For WC (WC type), the product of resistivity and mean free path depends on the strain along [0001] under uniaxial stress. The aim is to find the setting that gives 28.405 ×10⁻¹⁶ Ω m² within a tolerance of 0.300 ×10⁻¹⁶ Ω m², and PBEsol calculations in the unnamed plane-wave code are used for this. The settings at which a calculation may be performed are restricted to -2.4, -1.2, 0, +1.2 and +2.4 %.

A first run is made at +1.2 %, and a value of 27.290 ×10⁻¹⁶ Ω m² is obtained.

This is too low, and from a single run the direction of the next step cannot be known. A second run is therefore made at 0 %, giving 24.747 ×10⁻¹⁶ Ω m².

The change went the wrong way, and the search is turned around. At +2.4 %, a value of 28.447 ×10⁻¹⁶ Ω m² is found.

The result agrees with the target within the tolerance, so the search is stopped after three runs.

If the results are interpolated, exactly 28.405 ×10⁻¹⁶ Ω m² is expected at about +2.36 %.